The question is which of 14 films with (001) faces that contain oxygen reaches an electron affinity of 4.935 eV, with a tolerance of 0.200 eV. PBEsol calculations in VASP test one candidate at a time. The following values of band gap for the candidates come from earlier calculations.

| candidate | crystal structure | film | band gap (eV) |
|---|---|---|---|
| LaTaO4(001) | P2_1/c | 3.8 Å | 4.2 |
| GeSnO4(001) | P2_1/c | 7.4 Å | 0.9 |
| HfMoN2O2(001) | C2/m | 13.0 Å | 1.3 |
| LaNbO4(001) | I4_1/a | 5.8 Å | 4.2 |
| ScAlSi2O7(001) | – | 9 Å, Sc at the surface | 2.4 |
| CO2(001) | P4_12_12 | 5.6 Å | 5.3 |
| Zn3W3S4O8(001) | – | 7 Å, S at the surface | 1.9 |
| In2O3(001) | C2/m | 6.6 Å | 0.9 |
| MgTi2O5(001) | Cmcm | 5.0 Å | 2.7 |
| AgAsO2(001) | C2 | 18.9 Å | 2.2 |
| TiWO4(001) | P2_1/c | 4.9 Å | 0.3 |
| Sb2O3(001) | Pccn | 10.8 Å | 1.9 |
| KTcO4(001) | I4_1/a | 12.6 Å | 3.4 |
| ZnSn2O5(001) | Cmcm | 10.3 Å | 0.8 |

Earlier results for films with (001) faces that contain oxygen link band gap and electron affinity: where the band gap is larger, the electron affinity is mostly smaller. This rule guides the search.

Calculated first, MgTi2O5(001) gives an electron affinity of 3.255 eV.

The value falls short, so the next candidate has a smaller band gap: HfMoN2O2(001) (1.3 eV), giving 5.743 eV.

That is too high, so a crystal with a larger band gap comes next: Zn3W3S4O8(001), with 1.9 eV. It gives 4.958 eV.

This crystal meets the target within the tolerance, which ends the search.